# Required share of N replaced by C for a given lattice parameter c of TiNbN2 (P4/mmm)

For TiNbN2 (P4/mmm) I looked for the share of N replaced by C that gives a lattice parameter c of 4.3653 Å, accepting a deviation of up to 0.0010 Å. The calculations were done with PBEsol in VASP 6.6.1. Runs are available only at 0, 25, 50, 75 and 100 %.

Starting point: 50 %, with a result of 4.3546 Å. That is too low, and one run does not tell me which direction to go, so I tried 75 % next. It gives 4.3631 Å.

The direction was right, but the step was too short. The next run is at 100 %, with 4.3689 Å. I found no setting that works. 75 % and 100 % are adjacent settings whose results bracket 4.3653 Å, yet both miss it by more than the tolerance. The nearer one is 75 %, at 4.3631 Å. Linear interpolation puts the target at roughly 84 %.

Below is a summary of each run mentioned so far, kept in the order they were made.

| share replaced (%) | c (Å) |
|---|---|
| 50 | 4.3546 |
| 75 | 4.3631 |
| 100 | 4.3689 |